At which biaxial strain in the (0001) plane does In3AsP2 (P3m1) reach a minimum direct gap of 0.272 eV, within 0.006 eV? We settle this with PBEsol calculations done in ABINIT. We did not relax the structures with the same method. They had been relaxed with LDA before these calculations. We can run the calculation at -1.5, -0.75, 0, +0.75 and +1.5 %, but not at settings between these values.

The search begins at 0 %, with a result of 0.295 eV. Too high, and with one run we do not know in which direction to change the setting. The second run, at +1.5 %, gives 0.200 eV. Between 0 % and +1.5 % the value passes the target, so we tried +0.75 % next. The result is 0.272 eV. That meets the target of 0.272 eV within the tolerance, which ends the search after three runs.